### Crystals that contain niobium: matching a target density of states near the Fermi level

The task is to find which of 8 crystals that contain niobium has a density of states near the Fermi level of 0.981 states/eV per atom, within 0.030 states/eV per atom. The density of states near the Fermi level is calculated for one candidate at a time, with PBEsol in the unnamed plane-wave code. The mean nearest-neighbour distance of every candidate is known from earlier calculations. It is listed below.

| candidate | mean nearest-neighbour distance (Å) |
|---|---|
| Nb2V2SiGe (P4mm) | 2.5500 |
| TiNbCo6 (P-6m2) | 2.4407 |
| ZrNbMo2N4 (P2/m) | 2.1818 |
| NbAlAgRu (I-4m2) | 2.6846 |
| NbPt3 (P6_3/mmc) | 2.7471 |
| TaNb6 (I4/mmm) | 2.8322 |
| Nb2CrSi6 (C222) | 2.5014 |
| ZrNbSi (P3m1) | 2.5599 |

Earlier results cover crystals that contain niobium. In them, a higher density of states near the Fermi level usually accompanies a larger mean nearest-neighbour distance. That trend guides which candidate comes next.

A first calculation for Nb2CrSi6 gives 0.416 states/eV per atom.

The result is too low. Next comes TaNb6, with a larger mean nearest-neighbour distance of 2.8322 Å. Its value is 1.499 states/eV per atom.

A straight line through the last two results puts the target at a mean nearest-neighbour distance of about 2.6740 Å. Of the remaining candidates, NbAlAgRu comes nearest, at 2.6846 Å. It gives 0.984 states/eV per atom.

The match is found. The search ends here, after three runs.